The shear strain between [11-20] and [1-100] at which SnS2 (CdI2 type) reaches a desired mean nearest-neighbour distance

We look for the shear strain between [11-20] and [1-100] that brings the mean nearest-neighbour distance of SnS2 (CdI2 type) to 2.537 Å, within 0.001 Å, using LDA calculations in CP2K. Only the settings 0, +1.5, +3 and +4.5 % are available for calculation.

We start at +4.5 % and obtain 2.527 Å.

No setting lies past the first one, and that first run gives a value that is too low. The search therefore turns to the remaining side and tries +3 %, which produces 2.537 Å. That is within the tolerance, so the search stops here.